Using Quantum ESPRESSO with PBE, we calculate the electron affinity of 11 films with (100) faces, one at a time, until one reaches 3.31 eV within 0.10 eV.

We start from the band gap of the candidates, as found in earlier calculations.

| candidate | crystal structure | film | band gap (eV) |
|---|---|---|---|
| GeSnO4(100) | Cmmm | 13.1 Å | 0.7 |
| ScSnSe2I(100) | I-4m2 | 9.0 Å | 1.4 |
| PbSbBrO2(100) | I4mm | 3.9 Å | 2.6 |
| CdHg4Se5(100) | I-4m2 | 6.6 Å | 0.7 |
| Sr2ZrHfO6(100) | I4/m | 8.7 Å | 3.6 |
| TiWO5(100) | Pmn2_1 | 3.8 Å | 2.7 |
| Zn4CdSe5(100) | I-4m2 | 4.1 Å | 2.1 |
| Cd4HgTe5(100) | Imm2 | 7.0 Å | 1.3 |
| In3SbP2(100) | I-4m2 | 8.8 Å | 0.6 |
| BeO(100) | P4_2/mnm | 7.0 Å | 5.7 |
| Ga2AsP(100) | Pmn2_1 | 5.9 Å | 1.0 |

Since earlier results for films with (100) faces mostly pair a larger band gap with a smaller electron affinity, we choose candidates accordingly.

The first candidate is Ga2AsP(100), with an electron affinity of 4.47 eV.

The value is above the target. The next candidate should have a larger band gap. Zn4CdSe5(100) has 2.1 eV, and it gives 3.58 eV.

Fitting a straight line to the last two results gives a band gap near 2.4 eV. Running PbSbBrO2(100), at 2.6 eV, yields 3.08 eV.

After three runs, the search ends without a match. The results so far, together with the rule guiding the search, place the wanted band gap between 2.1 eV and 2.6 eV, but none of the untried candidates falls in that range. The closest result was that of PbSbBrO2(100), at 3.08 eV.